### The volume per atom of Cd6Te3Se2S (Cm) as a function of biaxial strain in the (001) plane

Calculations with PBE in VASP 6.6.1 serve to find the biaxial strain in the (001) plane that brings the volume per atom of Cd6Te3Se2S (Cm) to 31.61 Å³, to within 0.03 Å³. Calculations are available only at -2.25, -1.5, -0.75 and 0 %, so the answer must be chosen from these settings.

Starting at -0.75 % gives 32.04 Å³.

The value so far is too high. Since stretching a crystal usually gives it more volume, the next run uses -2.25 %, which gives 31.60 Å³.

With this result inside the tolerance, the search stops.

By interpolation, a value of precisely 31.61 Å³ is expected near -2.216 %.